**Which biaxial strain in the (001) plane gives LiFePO4 (Pnma) the required density**

PBEsol calculations in VASP locate the biaxial strain in the (001) plane that gives LiFePO4 (Pnma) a density of 3.719 g/cm³, within 0.007 g/cm³. We can run calculations only at -3, -2, -1 and 0 %.

The first run, at 0 %, gives 3.669 g/cm³.
The current result is too low, and stretching a crystal usually lowers its density. The search therefore tries -2 % next and obtains 3.768 g/cm³.
A linear estimate from the last two results points to roughly -1.0 %, so the next run goes to -1 %, the closest available setting, and returns 3.719 g/cm³.
This is close enough to 3.719 g/cm³ to meet the tolerance, so no further runs follow.

The following table collects all runs from this study in the order they were carried out.

| strain (%) | density (g/cm³) |
|---|---|
| 0 | 3.669 |
| -2 | 3.768 |
| -1 | 3.719 |